Finding a crystal with a given maximum zone-centre phonon frequency without LO shift among crystals that contain arsenic

The task: find one of 15 crystals that contain arsenic whose maximum zone-centre phonon frequency without LO shift is 611 cm⁻¹, within 10 cm⁻¹. We calculate candidates one by one with HSE06 in the unnamed code. Each candidate comes with a known mean atomic mass, listed below.

```json
[
  {"candidate": "MgGeAs2", "structure": "I-42d", "mean atomic mass (u)": 61.7},
  {"candidate": "Al5InAs6", "structure": "C222", "mean atomic mass (u)": 58.3},
  {"candidate": "SiSnAs2", "structure": "I-42d", "mean atomic mass (u)": 74.2},
  {"candidate": "Cd2Si2AsP3", "structure": "C2", "mean atomic mass (u)": 56.1},
  {"candidate": "BeCdSi2As4", "structure": "I-4", "mean atomic mass (u)": 59.7},
  {"candidate": "Al2CuAsTe2", "structure": "I-4m2", "mean atomic mass (u)": 74.6},
  {"candidate": "ZnSnAsP", "structure": "R3m", "mean atomic mass (u)": 72.5},
  {"candidate": "Fe3As", "structure": "Cu3Au type", "mean atomic mass (u)": 60.6},
  {"candidate": "CaCuAs", "structure": "P6_3/mmc", "mean atomic mass (u)": 59.5},
  {"candidate": "Al2GaSbAs2", "structure": "P3m1", "mean atomic mass (u)": 65.9},
  {"candidate": "Sr2NiCuAs2", "structure": "P-6m2", "mean atomic mass (u)": 74.6},
  {"candidate": "Al2CuAsSe2", "structure": "I-4m2", "mean atomic mass (u)": 58.4},
  {"candidate": "Ga3AsN2", "structure": "Cmc2_1", "mean atomic mass (u)": 52.0},
  {"candidate": "MgSnAsP", "structure": "R3m", "mean atomic mass (u)": 62.2},
  {"candidate": "ZnGeAs2", "structure": "I-42d", "mean atomic mass (u)": 72.0}
]
```

Among crystals that contain arsenic, a higher mean atomic mass mostly goes with a lower maximum zone-centre phonon frequency without LO shift, as earlier results show. This guides our next pick.

The search begins with MgGeAs2, at a maximum zone-centre phonon frequency without LO shift of 295 cm⁻¹. The value falls short. We choose Cd2Si2AsP3, whose mean atomic mass of 56.1 u is lower. The calculation yields 487 cm⁻¹. A straight line through the two latest results points to a mean atomic mass near 52.5 u. The remaining candidate closest to this is Ga3AsN2 (52.0 u). The calculation yields 618 cm⁻¹. This crystal fits the target of 611 cm⁻¹. We end the search here.